The target is a band gap of 0.96 eV, within 0.20 eV, among 8 crystals that contain germanium. Each candidate is calculated in turn with G0W0@PBE, using VASP. All structures were first relaxed with PBEsol. Each candidate's mean atomic mass, known beforehand, is given in the following table.

| candidate | structure | mean atomic mass (u) |
|---|---|---|
| GeSnO4 | I-4m2 | 42.6 |
| ZrGeO4 | I-4m2 | 38.0 |
| Si2GeO6 | C222 | 25.0 |
| HfGeSn2As4 | Cm | 98.5 |
| SiGe3C4 | P-43m | 36.8 |
| SiGeN2O | P2_1 | 28.9 |
| VCoGe | half-Heusler | 60.8 |
| TiPtGe | half-Heusler | 105.2 |

Among crystals that contain germanium, a higher mean atomic mass has mostly gone with a smaller band gap in earlier results, and the search uses this to choose.

Starting with HfGeSn2As4 gives 0.53 eV. Since the result falls short of the target, VCoGe follows, its mean atomic mass being lower at 60.8 u. The result is 0.95 eV. The search ends here, since this crystal meets the target of 0.96 eV.